**The strain along [001] under uniaxial stress at which LaGaO3 (Imma) reaches a target uniaxial stress**

This section describes how I searched for the strain along [001] under uniaxial stress at which the uniaxial stress of LaGaO3 (Imma) equals -2.646 GPa within 0.400 GPa, with calculations at the PBE+D3 level in CP2K 2026.2. Only -1.5, -0.75, +0.75 and +1.5 % can be used as settings.

The first run, at +0.75 %, gives 1.881 GPa.

The value so far is too high. Since more stretching needs more tensile stress, I moved to -0.75 %, which gave -1.893 GPa.

That moved the result toward the target without reaching it, so the next run was further along, at -1.5 %. It yields -3.796 GPa.

Between the neighbouring settings -1.5 % and -0.75 % the result crosses the target of -2.646 GPa, but neither run falls within the tolerance. Of the two, -0.75 % is closer, at -1.893 GPa. Interpolating linearly, I estimate that the target would be reached at about -1.05 %.